### Finding the pressure that gives Cr (bcc) a chosen change in volume per atom

Suppose we want the change in volume per atom of Cr (bcc) to be -2.65 %, within 0.10 %. At which pressure does this happen? We find out through calculations with PBEsol, run in Quantum ESPRESSO 7.5. Only 2, 4, 6 and 8 GPa are available as settings for the runs, and any answer must be chosen from among them.

We begin with a first run at 6 GPa, which gives -2.04 %. That lies above the target, and one run alone cannot tell us the direction. A second run at 4 GPa gives -1.32 %. A straight line through the last two runs reaches the target at about 7.7 GPa. The nearest setting available is 8 GPa, and it gives -2.67 %. This is close enough to -2.65 % to count as a match, so no further runs are needed. In total we made three runs.